Selecting one of the crystals of two elements by its density

The aim is to find, among 11 crystals of two elements, a crystal whose density is 3.525 g/cm³ within 0.200 g/cm³. Each candidate is calculated in turn with LDA in CP2K 2026.2. The mean atomic mass is available for all candidates and appears in the following table.

```
candidate          mean atomic mass (u)
MgSe2 (P6_3/mmc)                  60.75
As2Te3 (C2/m)                    106.53
GaAs (wurtzite)                   72.32
Ga2Se5 (C2/m)                     76.33
AlSe (P-6m2)                      52.98
GaNi3 (Fm-3m)                     61.45
FeTe2 (CdI2 type)                103.68
TiO2 (rutile)                     26.62
GaS (P-6m2)                       50.89
NiCu (WC type)                    61.12
GaSi11 (Cm)                       31.55
```

Earlier results are available for crystals of two elements. They show that the density mostly rises with the mean atomic mass, so a higher mean atomic mass points to a higher density. This guides the selection.

The first candidate is Ga2Se5, with a density of 5.371 g/cm³. This result is too high, so the next candidate should have a lower mean atomic mass. It is AlSe, with a mean atomic mass of 52.98 u, and gives 3.663 g/cm³. The crystal therefore meets the target. No further candidates were examined.